### Search over strain along [001] under uniaxial stress for a set transverse strain in Si2GeO6 (C222)

Question: which strain along [001] under uniaxial stress brings the transverse strain of Si2GeO6 (C222) to 0.5 %, within 0.1 %? Method: PET-OMat-S in UPET 0.3.1. Only -2, -1, +1 and +2 % can be used as settings.

First run: -0.9 % at +2 %. The last result was too low. The choice of the next setting follows from the fact that a crystal that is stretched in one direction usually shrinks across it. That setting is +1 %. It yields -0.4 %. The last two points, joined by a straight line, meet the target at about -0.8 %. The closest setting on offer is -1 %. There the value is 0.4 %. The search ends here, after three runs. The result is within the tolerance.